### Target band gap for Ta2SbAsO8 (P1): search over biaxial strain in the (001) plane

At which biaxial strain in the (001) plane does the band gap of Ta2SbAsO8 (P1) come to 2.80 eV, within 0.01 eV? Calculations with r2SCAN in VASP are used to answer this. Runs can be performed at -1.5, -0.75, 0, +0.75 and +1.5 %, and at no other setting.

At 0 %, the first run yields 2.78 eV. The value is too low. One run does not indicate the direction, so a second run follows at -0.75 %, giving 2.75 eV. The linear estimate from the last two runs is about +0.50 %. The run is made at +0.75 %, the nearest available setting, and gives 2.80 eV. This meets the target within the tolerance. In total, three runs were needed.